Search among crystals that contain lanthanum for a target formation energy

The aim is to find, among 15 crystals that contain lanthanum, one with a formation energy of -1.8475 eV/atom, within 0.1000 eV/atom. Candidates are calculated one at a time with PBEsol in SIESTA. Each candidate's mean nearest-neighbour distance, known from earlier calculations, is given in the following table.

| candidate | structure | mean nearest-neighbour distance (Å) |
|---|---|---|
| La3Au4Sn4 | Immm | 2.91 |
| LaSc6InN8 | C2/m | 2.22 |
| La2Br3F3 | P-6 | 2.70 |
| RbSrLaWO6 | F-43m | 2.19 |
| La4B2N5 | C2/m | 1.95 |
| SrLaAlO4 | I4mm | 2.08 |
| La2PN | P4/nmm | 2.52 |
| La3SnO | Pm-3m | 2.72 |
| LaCoSeO2 | Pmm2 | 2.08 |
| SrLaNbZnO6 | F-43m | 2.14 |
| Li3La | Cu3Au type | 3.34 |
| La2ScAlO6 | R-3 | 2.03 |
| La4P2Te3 | P-6m2 | 3.10 |
| RbLaAl2Ge2 | Pmm2 | 2.77 |
| LaWO4 | Cmmm | 2.03 |

The choice is guided by earlier results for crystals that contain lanthanum: those with a larger mean nearest-neighbour distance mostly have a higher formation energy. The search begins with La3Au4Sn4, which gives -0.7518 eV/atom. Since the result is too high, La2PN is chosen for its smaller mean nearest-neighbour distance (2.52 Å). It gives -1.4424 eV/atom. From a linear estimate through the last two results, the target lies near a mean nearest-neighbour distance of 2.29 Å. The closest remaining candidate is LaSc6InN8, at 2.22 Å, giving -1.8155 eV/atom. With the target of -1.8475 eV/atom met within the tolerance, this crystal is the one that was looked for.